We look for a crystal with a formation energy of -2.13 eV/atom, within 0.09 eV/atom, among 13 crystals that contain zinc. Candidates are calculated one at a time with PBE+U, using VASP. From earlier calculations, the volume per atom is already known for each candidate. The values are as follows.

| candidate | structure | volume per atom (Å³) |
|---|---|---|
| Sr2Zn5Co2F18 | P-1 | 13.1 |
| Ta2Zn2Co2O9 | P-3c1 | 11.3 |
| Ba5EuZn2Au20 | Pmm2 | 23.9 |
| V2ZnO4 | I4_1/a | 11.2 |
| LiVZnF6 | P4_2nm | 11.7 |
| V2ZnPb3O9 | P-3m1 | 12.7 |
| Zn2Fe2OF6 | Fd-3m | 12.0 |
| Gd6Zn23Ge | Fm-3m | 18.1 |
| V2Zn3O8 | Cmce | 11.7 |
| Mn3ZnAg2O8 | R-3m | 11.8 |
| ZnCo7O8 | Cm | 12.2 |
| ZnCr3InO8 | P6_3mc | 11.5 |
| Zn2FeBiO6 | Cmc2_1 | 11.9 |

For crystals that contain zinc, earlier results indicate that the formation energy is mostly higher where the volume per atom is larger. The choice of candidates follows this trend.

First, Zn2FeBiO6 is calculated, giving -1.46 eV/atom. That is too high. A candidate with a smaller volume per atom is needed, so Ta2Zn2Co2O9 (11.3 Å³) comes next and gives -2.36 eV/atom. The result is below the target. We therefore move to a crystal with a larger volume per atom, namely Mn3ZnAg2O8 (11.8 Å³), which gives -1.47 eV/atom. The result is above the target. We therefore move to a crystal with a smaller volume per atom, namely ZnCr3InO8 (11.5 Å³), which gives -2.04 eV/atom. With this result, the search for a crystal near -2.13 eV/atom is complete.